Which pressure brings the mean nearest-neighbour distance of Mg2PtPb (P6_3/mmc) to 2.7267 Å? We accept anything within 0.0010 Å. To find out, we run PBEsol in VASP. Nothing between the listed points is computed. The available settings are 0, 0.5, 1 and 2 GPa.

The search begins at 1 GPa, which gives 2.7151 Å. The value came out too low. What we know is that pressure usually brings the atoms closer together. So 0.5 GPa is the sensible next step. It gives 2.7209 Å. Use the last two points for a linear estimate. That gives about 0.00 GPa. The available setting nearest to it is 0 GPa, with 2.7269 Å. This meets the target 2.7267 Å within the tolerance. No more runs are needed.

Here are all the runs from above, in the order they were made.

| pressure (GPa) | mean nearest-neighbour distance (Å) |
|---|---|
| 1 | 2.7151 |
| 0.5 | 2.7209 |
| 0 | 2.7269 |